Which of 13 crystals that contain silicon has a density of 5.823 g/cm³ within 0.200 g/cm³? Density is calculated one candidate at a time with RPBE in VASP 6.6.1.

Mean atomic mass, already known, for each candidate:

<table>
<tr><th>candidate</th><th>structure</th><th>mean atomic mass (u)</th></tr>
<tr><td>SiO2</td><td>I4/mmm</td><td>20.0</td></tr>
<tr><td>TiSi2</td><td>Fddd</td><td>34.7</td></tr>
<tr><td>SrAlSi</td><td>P-6m2</td><td>47.6</td></tr>
<tr><td>LaIrSi3</td><td>I4mm</td><td>83.1</td></tr>
<tr><td>SiC</td><td>P6_3mc</td><td>20.0</td></tr>
<tr><td>FeSi2</td><td>P4/mmm</td><td>37.3</td></tr>
<tr><td>MoSi2</td><td>P6_222</td><td>50.7</td></tr>
<tr><td>SiC</td><td>wurtzite</td><td>20.0</td></tr>
<tr><td>SiO2</td><td>P4_12_12</td><td>20.0</td></tr>
<tr><td>ZrSiO4</td><td>I4_1/amd</td><td>30.6</td></tr>
<tr><td>NiSi2</td><td>fluorite</td><td>38.3</td></tr>
<tr><td>MoSi2</td><td>I4/mmm</td><td>50.7</td></tr>
<tr><td>LaRuSi3</td><td>I4mm</td><td>64.8</td></tr>
</table>

Earlier results for crystals that contain silicon show that a higher mean atomic mass mostly goes with a higher density. This guides the choice of candidates.

First candidate: FeSi2, 4.886 g/cm³. Since the target is undershot, the next candidate is SrAlSi, whose mean atomic mass is higher at 47.6 u, and it returns 3.067 g/cm³. The result for SrAlSi runs against the rule of thumb, showing that more than mean atomic mass matters. The search continues. Since the target is undershot, the next candidate is LaIrSi3, whose mean atomic mass is higher at 83.1 u, and it returns 7.437 g/cm³. A straight line through the last two results puts the target at a mean atomic mass of about 70.0 u. Nearest among those left is LaRuSi3 (64.8 u), giving 5.821 g/cm³. Close enough to 5.823 g/cm³, so this is the crystal sought.